Selecting from crystals that contain sulfur by band gap

The search covers 13 crystals that contain sulfur, with a band gap of 1.026 eV, within 0.100 eV, as the aim. One candidate at a time is calculated with GLLB-SC in GPAW. All structures used here had previously been relaxed with PBE. Each candidate's mean atomic mass, known beforehand, is given below.

```
candidate,structure,mean atomic mass (u)
NaInS2,R-3m,50.5
AlGaAu2S4,I-4,77.4
In2S3,R-3c,65.2
Zn8Te3Se3S2,Pm,75.4
ZnS,zinc blende,48.7
TiZnTl2S4,C2/m,81.3
Cs2Al2SO3,R-3m,50.0
Zn2Cd2HgS5,Cm,71.6
GaInS3,C2/m,56.1
ZrTiS4,P2_12_12,44.6
Zn2TeS,P-4m2,72.6
Zn2Cd2HgSe3S2,Cm,85.7
TlPt2S3,P-3m1,115.1
```

For crystals that contain sulfur, earlier results show that a higher mean atomic mass mostly goes with a smaller band gap, and this guides the choice. Starting with AlGaAu2S4, the result is 1.164 eV. Too high. Moving to a higher mean atomic mass, the next candidate is TiZnTl2S4 (81.3 u), which gives 1.028 eV. With this value inside the tolerance, the search is complete after two runs.